The task is to find which of 14 crystals that contain zirconium has an effective hole mass of 1.81 mₑ, within 0.05 mₑ. The effective hole mass is calculated with PBE in FLEUR MaX-R8.1, one candidate at a time. The geometry of each crystal comes from an earlier relaxation with PBEsol, which is a different method from the one used here.

Previous calculations provide the minimum direct gap for all candidates. They are shown in the table that follows.

| candidate | minimum direct gap (eV) |
|---|---|
| Zr2SN2 (P6_3/mmc) | 1.64 |
| ZrGeO4 (I-4m2) | 3.44 |
| ZrCdAu6Se6 (R3) | 0.67 |
| ZrO2 (rutile) | 3.69 |
| Sr2ZrO4 (I4/mmm) | 3.34 |
| ZrCoP (half-Heusler) | 2.04 |
| ZrHfN2F2 (P-4m2) | 3.68 |
| ZrTiPb2O6 (I4/m) | 2.26 |
| ZrCoAs (half-Heusler) | 1.98 |
| ZrCoBi (half-Heusler) | 1.75 |
| ZrSnO3 (P4mm) | 2.11 |
| Sr3ZrTi2O9 (P-3m1) | 2.47 |
| ZrSi4GeN8 (F-43m) | 3.18 |
| ZrSn2PbO6 (Fm-3m) | 1.81 |

Earlier results for crystals that contain zirconium show that those with a larger minimum direct gap mostly have a larger effective hole mass. This guides the choice of the next candidate.

First we calculate ZrCoBi, which gives 1.18 mₑ. This is too low, so the next candidate should have a larger minimum direct gap: ZrSnO3, with a minimum direct gap of 2.11 eV. It gives 0.51 mₑ. Contrary to the rule of thumb, ZrSnO3 lies further from the target. Evidently the minimum direct gap is not the whole story, and we continue. Since the value is too low, the next candidate is ZrSi4GeN8, with a larger minimum direct gap of 3.18 eV. Its result is 1.66 mₑ. A straight line through the last two results puts the target at a minimum direct gap of about 3.32 eV. Of the remaining candidates, Sr2ZrO4 comes nearest, at 3.34 eV, and it gives 1.48 mₑ. Against expectation, Sr2ZrO4 ends up further from the target. The minimum direct gap is a guide, not a law, and the search continues. To bring the value up, we move to a larger minimum direct gap and take ZrHfN2F2, at 3.68 eV. The calculation gives 1.52 mₑ. The result lies below the target. We therefore turn to a crystal with a larger minimum direct gap, namely ZrO2 (3.69 eV), and obtain 1.83 mₑ. This crystal satisfies the search, which ends here after six runs.